We wanted to find the share of Cu replaced by Al at which the density of Cu (fcc) came to 5.83 g/cm³, within 0.30 g/cm³, and answered this with PBEsol calculations in VASP 6.6.1. Calculations were limited to the settings 0, 25, 50, 75 and 100 %.

Starting at 100 %, we found 2.76 g/cm³.

With the first run at the end of the available range and its result too low, every remaining candidate lay on one side. We took 75 % next and obtained 4.07 g/cm³.

According to a straight line through the two latest points, the target lay near 41 %. A run at 50 %, as close to this as possible, gave 5.77 g/cm³.

The search was finished after three runs: at 50 %, the value came to 5.77 g/cm³.